## Finding the biaxial strain in the (0001) plane at which Al5InSb6 (P31m) reaches the wanted volume per atom

My goal was a volume per atom of 28.615 Å³ for Al5InSb6 (P31m), within 0.090 Å³, by adjusting the biaxial strain in the (0001) plane. I did the calculations in VASP at the LDA level. Runs are possible only at -2, -1, 0, +1 and +2 %.

I began with 0 %, which gave 29.496 Å³. The last result was too high, and since stretching a crystal usually gives it more volume, -1 % was the sensible next setting. That run gave 29.058 Å³. From a linear estimate based on the last two results, the target should lie near -2.0 %. I ran the closest available setting, -2 %, and got 28.628 Å³. Close enough to the target, so I stopped here.